I want to find the strain along [001] under uniaxial stress at which the density of NbInSe2S2 (Pm) reaches 5.173 g/cm³, within 0.006 g/cm³, using PBE+D3(BJ) calculations in the unnamed code. The settings open to me are -0.75, 0, +0.75 and +1.5 %, and nothing else.

I started at 0 % and got 5.186 g/cm³. The current value is too high, and stretching a crystal usually lowers its density. That points me to +1.5 %, which came out at 5.112 g/cm³. The results at 0 % and +1.5 % bracket the target. I ran +0.75 % between them and got 5.154 g/cm³. Neither 0 % nor +0.75 % gets within tolerance of the target, although 5.173 g/cm³ lies between their results and they are adjacent settings. I note 0 % as the closest, with 5.186 g/cm³. A straight line through both results crosses 5.173 g/cm³ at about +0.30 %.